Target maximum atomic spin moment among crystals of four elements

The question is which of 16 crystals of four elements reaches a maximum atomic spin moment of 1.29 μB, within 0.04 μB. I compute the candidates one by one with PBE+D3(BJ) in GPAW.

The mean nearest-neighbour distance of each candidate is known from earlier calculations and is listed below.

```
candidate	structure	mean nearest-neighbour distance (Å)
VSn2Se4S2	C2/m	2.547
ReWSe2S2	P3m1	2.441
VMoTe2Se2	P3m1	2.568
HfVPtSe6	P3m1	2.564
ZrVAs2Cl2	Pm	2.496
VWMo2Se8	P-6m2	2.516
TiReW2S8	P3m1	2.403
V2WMoS8	P3m1	2.374
Ti2IBr2Cl3	Pm	2.486
CrMoGe2Te6	R3	2.602
V2Pt2Se7S	P3m1	2.493
Ti2VMoS8	P3m1	2.398
Hf2VTe3Se3	P3m1	2.676
VW2MoSe8	P3m1	2.518
ReMo2SeS5	P3m1	2.411
Zr3V2Se8S2	P3m1	2.574
```

My choice was guided by earlier results for crystals of four elements. In these, a larger mean nearest-neighbour distance mostly comes with a larger maximum atomic spin moment. Starting with TiReW2S8, I obtain a maximum atomic spin moment of 0.29 μB. That is too low, so I take a crystal with a larger mean nearest-neighbour distance next: VSn2Se4S2, with 2.547 Å. It gives 1.16 μB. A straight line through the last two results puts the target at a mean nearest-neighbour distance of about 2.569 Å. Of the remaining candidates, VMoTe2Se2 comes nearest (2.568 Å), and it gives 0.78 μB. Contrary to the rule of thumb, VMoTe2Se2 took the value further from the target. The mean nearest-neighbour distance clearly does not decide everything, and I go on. Since the value is below the target, I choose Hf2VTe3Se3, whose mean nearest-neighbour distance is larger at 2.676 Å. Its result is 1.29 μB. With this result, the search is complete. This is the crystal I was after.